## Finding the pressure at which Ni3Cu3Sn2 (R3m) reaches the wanted mean nearest-neighbour distance

We want to know at which pressure the mean nearest-neighbour distance of Ni3Cu3Sn2 (R3m) comes to 2.5379 Å, give or take 0.0010 Å. The calculations were done with PBEsol in Quantum ESPRESSO 7.5. I should say that runs are possible at 0, 1.5, 3, 4.5 and 6 GPa and at nothing in between.

The first run, at 0 GPa, gave 2.5448 Å. The value so far is too high. Since pressure usually brings the atoms closer together, the next setting belongs on the side that corrects this, so I tried 3 GPa, which gives 2.5298 Å. A straight line through the last two runs reaches the target at about 1.4 GPa. The nearest setting available is 1.5 GPa, which gave 2.5375 Å. This result is close enough to 2.5379 Å, so no further runs are needed. The search took three runs in total.